Question: which of these 11 crystals of two elements reaches a minimum direct gap of 2.33 eV, within 0.10 eV? We answer it with SCAN in VASP 6.6.1, one candidate per run. The structures used here come from an earlier relaxation with r2SCAN, which is another method. We already know the mean atomic mass of all candidates. The table gives it.

| candidate | mean atomic mass (u) |
|---|---|
| TlS (I4/mcm) | 118 |
| Ga2O3 (C2/m) | 37 |
| GeO2 (rutile) | 35 |
| Ga3Fe (P4_2/mnm) | 66 |
| SiO2 (C222_1) | 20 |
| In2O3 (Pnma) | 56 |
| FeSi (P2_13) | 42 |
| Ga2Ru (Fddd) | 80 |
| TiO2 (rutile) | 27 |
| Si3Ge (P2_1/m) | 39 |
| SiGe2 (P3m1) | 58 |

We use a trend from earlier results. In crystals of two elements, a higher mean atomic mass usually comes with a smaller minimum direct gap.

For Si3Ge, the first candidate, the minimum direct gap is 0.55 eV. Too low. We move to a lower mean atomic mass and choose SiO2, whose mean atomic mass is 20 u. The result is 6.24 eV. The linear estimate for the mean atomic mass is about 33 u. No crystal left matches it exactly. GeO2 comes closest with 35 u and gives 2.26 eV. The search ends here, after three runs. This is the crystal we looked for.